The question addressed here is which strain along [111] under uniaxial stress gives BP (zinc blende) a volume per atom of 11.525 Å³, to within 0.010 Å³. Runs are carried out with MACE-MPA-0 in MACE. Calculations can be run only at the following settings: -3, -2, -1 and 0 %.

A first calculation at 0 % returns 11.609 Å³.

It is known that stretching a crystal usually gives it more volume. With the present value too high, the search therefore moves to −1 %, which returns 11.522 Å³.

The target is reached to within tolerance, and the search ends.

An interpolation between runs places the exact value of 11.525 Å³ at around −0.97 %.